## The volume per atom of WN (wurtzite) as a function of biaxial strain in the (0001) plane: work so far

At which biaxial strain in the (0001) plane does WN (wurtzite) reach a volume per atom of 11.381 Å³, within 0.030 Å³? We settle this with PBE calculations done in SIESTA. The setup allows runs at -3.6, -2.4, -1.2 and 0 % only, and nothing in between.

Our first calculation was done at -1.2 %. It gives 11.755 Å³. Our current value was too high. Physics helps here: stretching a crystal usually gives it more volume. That fixes the side of the next setting, -2.4 %, and the run there gave 11.565 Å³. Taking a straight line through the last two runs, we expect the target near -3.6 %. The run at -3.6 %, the nearest setting available, gives 11.364 Å³. That meets the target of 11.381 Å³ within the tolerance, which ends the search after three runs.